**Finding the strain along [11-20] under uniaxial stress at which AlBiO3 (R3m) reaches a set volume per atom**

The aim is to find the strain along [11-20] under uniaxial stress at which AlBiO3 (R3m) has a volume per atom of 11.528 Å³, to within 0.006 Å³. The runs use PBE in Quantum ESPRESSO 7.5. We can only run the calculations at -0.75, 0, +0.75 and +1.5 %.

The search opens with a run at 0 %, which gives 11.482 Å³.

The value so far is too low. Since stretching a crystal usually gives it more volume, we move to +0.75 %, which gives 11.526 Å³. The result matches the target within the tolerance, so we stop here.